**Tuning the density of ScTaGe2Pb2 (C2) through the biaxial strain in the (100) plane**

At which biaxial strain in the (100) plane does the density of ScTaGe2Pb2 (C2) come to 9.827 g/cm³, within 0.020 g/cm³? This is determined here by calculations with CHGNet 0.3.0, carried out in the chgnet package. Runs can be performed at 0, +1.5, +3 and +4.5 %, and at no settings in between.

A first calculation at 0 % returns 9.945 g/cm³.

At this point the result is too high. It is known that stretching a crystal usually lowers its density. This points the search toward +1.5 %, where the value is 9.820 g/cm³.

That value is close enough to the target of 9.827 g/cm³, and no further runs are needed.